The task here is to pick out, from 12 films with (110) faces that contain gold, one with a surface energy of 1.06 J/m² to within 0.05 J/m². The surface energy is calculated one crystal after another, using PBE in the unnamed plane-wave code. Earlier calculations give the mean nearest-neighbour distance of every candidate, listed below.

```
candidate	crystal structure	film	mean nearest-neighbour distance (Å)
CuAu(110)	P4/mmm	12.3 Å	2.687
CoAu(110)	P4/mmm	5.9 Å	2.671
RbAu(110)	CsCl type	11.9 Å	3.570
ScAuSn(110)	half-Heusler	16.1 Å	2.790
CuAuPtRu(110)	Pmm2	6.7 Å	2.639
TiZn2Ni2Au(110)	P4mm	6.3 Å	2.510
Au2PbP2(110)	Cmcm	9.5 Å	2.427
CsAu(110)	CsCl type	9.3 Å	3.740
In2Au(110)	antifluorite	11.8 Å	2.876
Zn2AuPd(110)	Heusler	6.6 Å	2.666
InAuSn(110)	C2/m	10.7 Å	2.801
CoCuAuPt(110)	Pmm2	6.7 Å	2.603
```

Earlier results for films with (110) faces that contain gold show that those with a larger mean nearest-neighbour distance mostly have a lower surface energy. That guides which candidate to try. The first run is for TiZn2Ni2Au(110): 1.32 J/m². That's too high, so next is a crystal with a larger mean nearest-neighbour distance: CuAu(110), at 2.687 Å. It gives 1.09 J/m². This crystal fits the target of 1.06 J/m². The search ends here.